Calculations with LDA in Quantum ESPRESSO were used to find the number of layers that brings the minimum direct gap of HfS2 (CdI2 type) to 1.92 eV within 0.01 eV. The calculations used crystal structures that had been relaxed with PBE+D3(BJ). Within this data set, the setting takes the values 1, 2, 3 and 4 layers only.

A first run was made at 4 layers. It gives 1.74 eV. An end setting was used first and its value is too low. Only one side is left to search, and 2 layers comes next, with 1.87 eV. Moving on in the same direction to 1 layer gives 1.92 eV. This meets the target within the tolerance, so the search terminates.